For ZnSnO3 (R32), we are looking for the pressure that gives a density of 7.149 g/cm³ within 0.010 g/cm³. Each run is an LDA+U calculation in the unnamed code. For now, the set of settings we can run is limited to 0, 2.5, 5 and 7.5 GPa.

Starting from 7.5 GPa, we get 7.238 g/cm³. Our current value is too high, and pressure raises the density. That tells us which side to search, so the next setting was 5 GPa, giving 7.153 g/cm³. With that inside the tolerance, we can stop. The search used two runs altogether.